The task was to find the strain along [001] under uniaxial stress that brought the volume per atom of TiSi3C4 (P-4m2) to 11.06 Å³, within 0.01 Å³. Each run was a PBEsol calculation done in VASP. We restricted ourselves to -1.2, 0, +1.2 and +2.4 %, because no calculations could be carried out at any other setting.

We began with a run at 0 %, which gave 10.98 Å³.

We were too low at this stage. Since stretching a crystal usually gives it more volume, we moved to +2.4 %, on the side that should correct this. That run gave 11.10 Å³.

From the last two points, a straight line gave about +1.6 % for the target. The nearest available setting was +1.2 %. It gave 11.04 Å³.

The search finished with no match. Between the neighbouring settings +1.2 % and +2.4 % the result passed through the target of 11.06 Å³, but neither run came within the tolerance. The closer of the two was +1.2 %, which gave 11.04 Å³. A straight line through both results reached the target at about +1.6 %.